Which of the 14 crystals of four elements has an effective electron mass of 0.59 mₑ, to within 0.02 mₑ? The effective electron mass is calculated for one candidate at a time with r2SCAN in the unnamed plane-wave code. Values of minimum direct gap from earlier calculations are available for all candidates:

| candidate | minimum direct gap (eV) |
|---|---|
| Al3Ga3Sb5As (P3m1) | 0.4 |
| MgZn2Te2Se (Cm) | 1.5 |
| BaZrGa2O6 (P4/mmm) | 2.6 |
| Ta2NbSbO10 (Pmm2) | 2.4 |
| La2BeSb2Te (P-6m2) | 1.2 |
| Ba3Zr2TiO9 (P-3m1) | 3.2 |
| YSc5In2N8 (R3m) | 1.7 |
| BaCaTi2O6 (I-42m) | 2.4 |
| Ba2InSbO6 (P4/mmm) | 1.7 |
| MgZnCd4Te6 (Cm) | 1.4 |
| Lu5Y2GaN8 (P4/mmm) | 0.5 |
| BaSn2PbO6 (P4/mmm) | 2.6 |
| AlGaIn4N6 (Cm) | 0.8 |
| Mg2ZnCdSe4 (I-42m) | 2.2 |

In earlier results for crystals of four elements, crystals whose minimum direct gap is larger mostly have an effective electron mass that is larger as well. This trend steers the search. For the first candidate, BaCaTi2O6, the result is 1.22 mₑ. Too high. The next choice is Lu5Y2GaN8, whose minimum direct gap of 0.5 eV is smaller, and it yields 0.21 mₑ. Drawing a straight line through the two most recent results points to a minimum direct gap near 1.2 eV. We therefore try La2BeSb2Te (1.2 eV) and obtain 0.58 mₑ. This is the crystal the search was looking for, so it ends here.